Of 16 crystals that contain calcium, one with a bulk modulus of 29.5 GPa, within 5.0 GPa, is sought. Each candidate is calculated in turn with MACE-MPA-0 in MACE. The table lists the formation energy of each candidate as obtained in earlier calculations.

```json
[
  {"candidate": "Ca2Bi2O5 (P2_1/c)", "formation energy (eV/atom)": -2.1218},
  {"candidate": "SrCaSb4O12 (P-31m)", "formation energy (eV/atom)": -2.0978},
  {"candidate": "Ca2MgGe2Pb (I-4)", "formation energy (eV/atom)": -0.2869},
  {"candidate": "SrCaRu2O6 (Amm2)", "formation energy (eV/atom)": -1.9209},
  {"candidate": "CaRu2PbO6 (Imm2)", "formation energy (eV/atom)": -1.4980},
  {"candidate": "CaRhSO2 (P4/mmm)", "formation energy (eV/atom)": -1.1642},
  {"candidate": "SrCaNb2O6 (P4/mmm)", "formation energy (eV/atom)": -2.8589},
  {"candidate": "BaCaSn2O6 (Fm-3m)", "formation energy (eV/atom)": -2.2687},
  {"candidate": "Ca3CdC4O12 (P-1)", "formation energy (eV/atom)": -2.2070},
  {"candidate": "CaTiSeO2 (P4/mmm)", "formation energy (eV/atom)": -2.3665},
  {"candidate": "CaHf2PbO6 (P4/mmm)", "formation energy (eV/atom)": -3.0507},
  {"candidate": "BaCaHf2O6 (P4mm)", "formation energy (eV/atom)": -3.4816},
  {"candidate": "Ca4BiSbO (I4mm)", "formation energy (eV/atom)": -1.6079},
  {"candidate": "Ba2Ca2BiSbS (I4mm)", "formation energy (eV/atom)": -1.3431},
  {"candidate": "BaCaNb2O6 (P4/mmm)", "formation energy (eV/atom)": -2.8582},
  {"candidate": "CaRu2O6 (P-31m)", "formation energy (eV/atom)": -1.5675}
]
```

Among crystals that contain calcium, a higher formation energy has mostly gone with a lower bulk modulus in earlier results. The choice of candidate follows this trend. First candidate: CaTiSeO2, with a bulk modulus of 100.6 GPa. Too high. Next candidate, higher in formation energy: Ba2Ca2BiSbS (−1.3431 eV/atom), with 29.2 GPa. This crystal is the one sought, and the search ends.